Sr2NbRuO6 (P4/mmm): setting the density by way of the strain along [100] under uniaxial stress

Using SevenNet-l3i5 in SevenNet, we look for the strain along [100] under uniaxial stress that brings the density of Sr2NbRuO6 (P4/mmm) to 5.917 g/cm³, within 0.008 g/cm³. What we have to work with is a fixed set of settings, namely -4.5, -3, -1.5 and 0 %.

The first run is at -1.5 %, and it comes out at 5.902 g/cm³. The value so far is too low, and since stretching a crystal usually lowers its density, the next setting to try is -4.5 %, which gives 5.983 g/cm³. The target is somewhere between -4.5 % and -1.5 %. We pick -3 %, which lies between them, and that gives 5.942 g/cm³. Here the search ends without a setting that works. The target of 5.917 g/cm³ lies between the results for -3 % and -1.5 %, which are neighbours among the available settings, but neither result is within the tolerance. The closer of the two is -1.5 %, with 5.902 g/cm³, and a straight line between the two results would reach the target at about -2.1 %.

Below, the runs we just went through are gathered into a single table, kept in the order they were done.

```
strain (%),density (g/cm³)
-1.5,5.902
-4.5,5.983
-3,5.942
```